Here we search 14 crystals that contain lithium for a minimum direct gap of 4.549 eV within 0.200 eV. We run HSE06 calculations in VASP, one candidate after the other. The crystal structures were relaxed beforehand with a different method, PBEsol. The table below lists the mean atomic mass of each candidate, which is already known.

\begin{tabular}{lrr}
\hline
candidate & structure & mean atomic mass (u) \\
\hline
BaLiP & P-62m & 58 \\
Li2HgSiTeSe3 & Cm & 76 \\
LiMgBi & half-Heusler & 80 \\
LiInW2O8 & P2 & 51 \\
Li2La2Ti3O10 & I4/mmm & 35 \\
NaLi5Sb2 & P3m1 & 38 \\
Li2WSnO6 & P4/m & 41 \\
Cs2LiInCl4 & P4mm & 66 \\
LiCl & wurtzite & 21 \\
LiSbSe2 & P3m1 & 72 \\
Li8CeO6 & R-3 & 19 \\
KLiTa2O6 & R3 & 50 \\
Li2GaRhO4 & P-3m1 & 31 \\
NaLiCrO4 & Cmcm & 21 \\
\hline
\end{tabular}

For crystals that contain lithium, earlier results give a useful rule: the mean atomic mass and the minimum direct gap mostly move in opposite directions, so a higher mean atomic mass points to a smaller minimum direct gap. We let this guide the search. We begin with LiMgBi, which gives 1.092 eV. That is too low, so we turn to a crystal with a lower mean atomic mass: NaLi5Sb2, with 38 u. It gives 2.081 eV. To bring the result up, we pick a crystal with a lower mean atomic mass, namely Li8CeO6 at 19 u. The calculation gives 4.671 eV. This crystal meets the target of 4.549 eV within the tolerance, so it is the one we were looking for. The search took three runs.